For TaNbV2N4 (Pmm2), the biaxial strain in the (001) plane giving a density of 9.05 g/cm³ within 0.02 g/cm³ is sought through PET-OMat-S calculations in UPET. Within this study, simulations are restricted to 0, +1, +2 and +3 %.

Initially, at +1 %, the value is 8.93 g/cm³. At this stage the result is too low. It is known that stretching a crystal usually lowers its density. The search therefore moves to 0 %, which yields 9.06 g/cm³. Since this matches the target of 9.05 g/cm³ within the tolerance, no further runs are needed.